Which biaxial strain in the (0001) plane gives AlGa2Sb3 (P3m1) an in-plane stress of 0.85 GPa, within 0.20 GPa? Runs with PET-OMAD-S in UPET are carried out until this is settled. Calculations can be carried out only at the following settings: -1.6, -0.8, +0.8 and +1.6 %.

The first run, at +1.6 %, gives 1.67 GPa. It is known that more stretching needs more tensile stress. With the present value too high, the search therefore continues with +0.8 %, and the result is 0.84 GPa. With this value the target of 0.85 GPa is met within the tolerance, and the search is finished. Exactly 0.85 GPa would be expected at about +0.810 %, by interpolation between the runs.